# Finding the strain along [001] under uniaxial stress that gives AlGaIn2N4 (Pm) a chosen transverse strain

The task is to find the strain along [001] under uniaxial stress that brings the transverse strain of AlGaIn2N4 (Pm) to 0.59 %, within 0.05 %. Each run is a PBEsol calculation in VASP. Runs are available only at -2, -1, +1 and +2 %.

At +2 %, the first run yields -0.53 %. At this point the value is too low. A known fact helps here: a crystal that is stretched in one direction usually shrinks across it. It points the search toward -1 %. The value for -1 % is 0.28 %. By a linear estimate, the target lies at about -2.1 %. The nearest setting available is -2 %, which yields 0.56 %. This falls within the tolerance. No further runs are needed.

For reference, the next table gathers all of these runs in the order in which they were done.

| strain (%) | transverse strain (%) |
|---|---|
| 2 | -0.53 |
| -1 | 0.28 |
| -2 | 0.56 |